The target is a density of 5.736 g/cm³ for WMoO6 (I4/mmm), within 0.010 g/cm³. To find the biaxial strain in the (100) plane that gives it, runs with PBEsol in Quantum ESPRESSO were made. Runs are restricted to -1.5, -0.75, 0, +0.75 and +1.5 %, and no intermediate settings can be computed.

The search begins at +1.5 %, which gives 5.588 g/cm³.

So far the value is too low. Since stretching a crystal usually lowers its density, the next setting lies on the side that corrects this, and 0 % gives 5.689 g/cm³.

A straight line through the last two runs reaches the target at about -0.70 %. The nearest available setting is -0.75 %, which gives 5.741 g/cm³.

This lies within the tolerance, and the search ends here.